## Searching point defects in crystals that contain fluorine for a target gap between filled and empty levels

The aim is to find, among 11 point defects in crystals that contain fluorine, one with a gap between filled and empty levels of 4.721 eV to within 0.300 eV. Each candidate was calculated in turn with PBE in GPAW.

The distance to the site's neighbours of each candidate is already known from earlier calculations:

\begin{tabular}{lrrr}
\hline
candidate & crystal structure & defect & mean distance to neighbours (Å) \\
\hline
BaSrF4 & R-3m & Ca-doped, cell of 24 atoms & 2.50 \\
KAgGeF6 & F-43m & Sb-doped, cell of 36 atoms & 2.05 \\
CsHF2 & I4/mcm & Rb-doped, cell of 32 atoms & 3.04 \\
NaF & rock salt & Hg-doped, cell of 32 atoms & 2.55 \\
HfZnF6 & Fm-3m & Al-doped, cell of 32 atoms & 1.86 \\
RbF & rock salt & K-doped, cell of 32 atoms & 2.79 \\
BaFeF4 & Cmc2\_1 & Cu-doped, cell of 24 atoms & 2.26 \\
CdPtF6 & R-3 & Bi-doped, cell of 32 atoms & 2.16 \\
BePdF6 & R-3 & Pt-doped, cell of 32 atoms & 1.96 \\
BaGeF6 & R-3m & B-doped, +1.6\% biaxial strain in the (0001) plane, cell of 32 atoms & 1.91 \\
BaF2 & fluorite & 12.5\% Cs & 2.94 \\
\hline
\end{tabular}

Among earlier results for point defects in crystals that contain fluorine, those with a larger distance to the site's neighbours mostly have a larger gap between filled and empty levels, which guides the choice here.

Starting with Cu-doped BaFeF4, we obtain 0.000 eV. Too low. A larger distance to the site's neighbours should help, so BaF2 with 12.5% Cs (2.94 Å) comes next, giving 0.000 eV. Below the target, hence a larger distance to the site's neighbours: Rb-doped CsHF2, with 3.04 Å, gives 6.531 eV. No crystal was found. On the evidence gathered and the rule steering the search, the distance to the site's neighbours ought to lie between 2.94 Å and 3.04 Å, and no untried candidate has a distance to the site's neighbours in that range. The best result was Rb-doped CsHF2's, at 6.531 eV.